## Locating a target electron affinity for PbSe (rock salt) by varying the thickness of a film with (110) faces

For PbSe (rock salt), the aim is an electron affinity of 3.5 eV, within 0.1 eV, and the quantity to be varied is the thickness of a film with (110) faces. The calculations were carried out at the LDA level in VASP 6.6.1. Calculations are, however, available only at 4.4, 8.7, 13.1 and 17.4 Å, so the answer must be drawn from these settings alone.

The calculation at 13.1 Å returns 4.1 eV. The result lies above the target, but one run cannot indicate the direction to move. A second run at 4.4 Å gives 3.5 eV. This falls within the tolerance, and the search concludes after two runs.